The biaxial strain in the (0001) plane is sought at which AlGaInP3 (P3m1) has a band gap of 1.560 eV within 0.020 eV. Each run is an HSEsol calculation in the unnamed plane-wave code. The crystal structures were relaxed beforehand with PBEsol. Runs can be performed at 0, +1, +2 and +3 % and at no other setting.

A first run at 0 % yields 1.903 eV. Since the first run, at an extreme setting, came out too high, only the settings on one side remain. Setting +1 % follows and gives 1.827 eV.

Right direction, too short a step. The next run, further on at +3 %, gives 1.574 eV. The result is within the tolerance, so the search stops here, after three runs.